# Pressure as a handle on the lattice parameter c of Ta2WMoN4 (P3m1)

The task is to find the pressure that brings the lattice parameter c of Ta2WMoN4 (P3m1) to 11.62 Å, within 0.01 Å, using r2SCAN-L in VASP. Our options for the calculation are 0, 2, 4 and 8 GPa. Any answer has to be one of these.

Starting with 2 GPa, the result is 11.64 Å.

Here is the reasoning. The value is too high, and pressure usually shortens the lattice parameters. Following that, we pick 4 GPa and get 11.62 Å. Close enough to 11.62 Å, and the search ends after two runs.